The aim was to find which of 14 crystals that contain zinc had a minimum direct gap of 0.561 eV, within 0.100 eV. The minimum direct gap was calculated with PBEsol in CP2K, one candidate at a time. Earlier calculations had already given the mean nearest-neighbour distance of every candidate. These values were as follows.

<table>
<tr><th>candidate</th><th>mean nearest-neighbour distance (Å)</th></tr>
<tr><td>CdZnS2 (R3m)</td><td>2.382</td></tr>
<tr><td>MgZn2S3 (P3m1)</td><td>2.341</td></tr>
<tr><td>ZnCd3Te2Se2 (Pm)</td><td>2.606</td></tr>
<tr><td>Zn2PHS5 (P-1)</td><td>1.966</td></tr>
<tr><td>SrZn2AsP (P3m1)</td><td>2.599</td></tr>
<tr><td>ZnCdSe2 (P-4m2)</td><td>2.511</td></tr>
<tr><td>ZnMoO4 (P2/c)</td><td>1.865</td></tr>
<tr><td>Zn3CdSeS3 (R3m)</td><td>2.382</td></tr>
<tr><td>K2ZnC2O6 (R-3m)</td><td>1.638</td></tr>
<tr><td>ZnGeO2 (Cmc2_1)</td><td>1.923</td></tr>
<tr><td>ZnPb4TeSe4 (P3m1)</td><td>2.829</td></tr>
<tr><td>Ba2ZnWO6 (Fm-3m)</td><td>2.136</td></tr>
<tr><td>CsZnF3 (cubic perovskite)</td><td>2.286</td></tr>
<tr><td>ZnO (P6_3mc)</td><td>1.978</td></tr>
</table>

In earlier results for crystals that contain zinc, those with a larger mean nearest-neighbour distance had mostly shown a smaller minimum direct gap. The candidates were selected on this basis.

1. The first candidate was Ba2ZnWO6, with a minimum direct gap of 3.165 eV.
2. The result exceeded the target, and ZnCd3Te2Se2, whose mean nearest-neighbour distance was 2.606 Å, was chosen for its larger mean nearest-neighbour distance. It gave 0.242 eV.
3. The value lay below the target. SrZn2AsP, with a smaller mean nearest-neighbour distance of 2.599 Å, was calculated next and gave 0.427 eV.
4. Since the value was below the target, the search moved to a smaller mean nearest-neighbour distance with ZnCdSe2, at 2.511 Å, which gave 0.612 eV.

This crystal was the one sought, and no further candidates were examined.